Which of 9 crystals of four elements has a band gap on the k-point mesh of 3.33 eV, within 0.10 eV? We answer this by calculating the band gap on the k-point mesh with PBE+U in VASP, one candidate after the other. Zero stands for any gap under 0.1 eV. For each candidate, the formation energy is already available from earlier calculations. The values are as follows.

| candidate | structure | formation energy (eV/atom) |
|---|---|---|
| KNa2Mn2F7 | I4/mmm | -2.95 |
| GdTm3Co14B6 | P6/mmm | -0.42 |
| Cs2Co2P2O7 | Imm2 | -2.13 |
| Li3NiIrO5 | P-1 | -1.73 |
| Ta2Zn2Ni2O9 | P-3c1 | -2.35 |
| Li4FeAgO4 | Aea2 | -1.72 |
| Mg5ZrCr4O15 | Pmm2 | -2.40 |
| CsFe2Ag2F7 | I4/mmm | -2.16 |
| Ca2Mg2Fe6O13 | Pm | -2.04 |

Among crystals of four elements, a higher formation energy has mostly gone with a smaller band gap on the k-point mesh in earlier results, and the search uses this to choose the next candidate.

The first candidate is Mg5ZrCr4O15, and its band gap on the k-point mesh comes out as 0.74 eV. The result is below the target. We move to a crystal with a lower formation energy, KNa2Mn2F7 at -2.95 eV/atom, and obtain 3.38 eV. Its result is within the tolerance, so the search stops here with this crystal as the answer.